Which of the crystals that contain scandium has the wanted volume per atom: work so far

This search covers 11 crystals that contain scandium. The aim is a volume per atom of 12.5 Å³, with a tolerance of 0.6 Å³, and the volume per atom is computed with LDA in SIESTA 5.4.2 for one candidate at a time. To guide the choice, the table gives the mean atomic mass of every candidate, which we already have.

```json
[
  {"candidate": "ScPtSb (half-Heusler)", "mean atomic mass (u)": 120.6},
  {"candidate": "YSc3Cu4 (Im-3m)", "mean atomic mass (u)": 59.7},
  {"candidate": "ScPd5I2 (I4/mmm)", "mean atomic mass (u)": 103.9},
  {"candidate": "Sc4GeTe7 (P-3m1)", "mean atomic mass (u)": 95.5},
  {"candidate": "LiScAuSn (F-43m)", "mean atomic mass (u)": 91.9},
  {"candidate": "YSc2AlN4 (C2/m)", "mean atomic mass (u)": 32.7},
  {"candidate": "ScSn3As4 (Pm-3m)", "mean atomic mass (u)": 87.6},
  {"candidate": "ScNbMnCo (P4mm)", "mean atomic mass (u)": 62.9},
  {"candidate": "ScSbTeSe2 (P2/m)", "mean atomic mass (u)": 90.5},
  {"candidate": "ScSbTe2S (R3m)", "mean atomic mass (u)": 90.8},
  {"candidate": "Sr2ScTaO6 (P4/mmm)", "mean atomic mass (u)": 49.7}
]
```

For crystals that contain scandium, previous results suggest that the mean atomic mass and the volume per atom tend to rise together: a higher mean atomic mass mostly means a larger volume per atom. The search makes use of this. The search begins with Sc4GeTe7, with a volume per atom of 27.6 Å³. That is too high, so the next candidate should have a lower mean atomic mass. We chose YSc2AlN4, whose mean atomic mass is 32.7 u, and it gives 11.1 Å³. That is too low, so the next candidate should have a higher mean atomic mass. We chose Sr2ScTaO6, whose mean atomic mass is 49.7 u, and it gives 12.8 Å³. This crystal meets the target within the tolerance, so no further candidates were needed after three runs.